## Tuning the density of states near the Fermi level of Al3Cu2Ru5 (P2/m) through the pressure

The question was what pressure brings the density of states near the Fermi level of Al3Cu2Ru5 (P2/m) to 0.950 states/eV per atom, give or take 0.006 states/eV per atom. I searched for the answer with PBEsol in GPAW 26.7.0. The settings available to me are 0, 5, 10, 15 and 20 GPa, and nothing in between.

My first run, at 0 GPa, gave 1.045 states/eV per atom. The value from my first run was too high, and that run had used the last setting available in that direction. That left one side only, so I tried 5 GPa and got 1.010 states/eV per atom.

The last two runs, joined by a straight line, point to about 13.6 GPa. I went with 15 GPa, the closest I could do, which gave 0.953 states/eV per atom. Close enough to the target, so I stopped here.